We look for the share of Cd replaced by Hg at which CdSe (wurtzite) has a band gap of 0.81 eV. A result within 0.08 eV of this counts as a match. All runs use HSE06 in VASP. The atomic positions and cell shapes come from an earlier relaxation with r2SCAN. We cannot choose any setting we like here. The only ones we can run are 0, 25, 50 and 75 %.

As a starting point we choose 50 %, and the calculation gives 0.66 eV. So far the value is too low. To learn which way to move, we need a second point, and we take it at 25 %. The result is 1.06 eV. Between 25 % and 50 % there is no further setting to try, and the target of 0.81 eV falls between their results. Since neither lies within the tolerance, no setting matches. Of the two, 50 % comes closest, giving 0.66 eV. Joining the two results by a straight line, we would reach the target at about 41 %.